Among 11 crystals that contain gallium, I searched for one whose effective hole mass is 0.352 mₑ to within 0.008 mₑ. Each candidate was calculated separately with r2SCAN+rVV10 in VASP. I took the structures from an earlier relaxation at the PBE+D3(BJ) level. The table below gives the minimum direct gap of each candidate, taken from earlier calculations.

```
candidate           minimum direct gap (eV)
GaIn3Te2Se2 (P3m1)                     0.57
Ga2TeSe (P-6m2)                        0.51
Ga6In2TeSe7 (P3m1)                     0.77
GaInS2 (R3m)                           1.35
GaIn3TeSe3 (P3m1)                      0.63
GaInSe2 (P6_3mc)                       0.80
GaS (P6_3mc)                           2.10
GaInS2 (P6_3mc)                        1.40
GaIn3Se2S2 (P3m1)                      0.96
Ga2InSe2S (Cm)                         1.21
GaB5Sb3N3 (C2)                         1.02
```

For crystals that contain gallium, earlier results show that a larger minimum direct gap mostly goes with a larger effective hole mass, and I choose the next candidate on that basis.

My first calculation was for GaS. It gave 0.426 mₑ.

To bring the value down, I picked GaInS2 (P6_3mc), with a smaller minimum direct gap (1.40 eV), and got 0.356 mₑ.

With this result inside the tolerance, I have found the crystal, after two runs.